Tuning the density of Ti2Nb3N5 (P-6m2) by biaxial strain in the (0001) plane

At which biaxial strain in the (0001) plane does Ti2Nb3N5 (P-6m2) have a density of 7.25 g/cm³? Tolerance 0.01 g/cm³. Runs use LDA in VASP. Settings are limited to -0.8, 0, +0.8 and +1.6 %. Other values cannot be run.

First calculation at 0 % gives 7.35 g/cm³. +0.8 % is next, because stretching a crystal usually lowers its density and the value so far is too high. It gives 7.25 g/cm³. This is within the tolerance of the target. The search ends.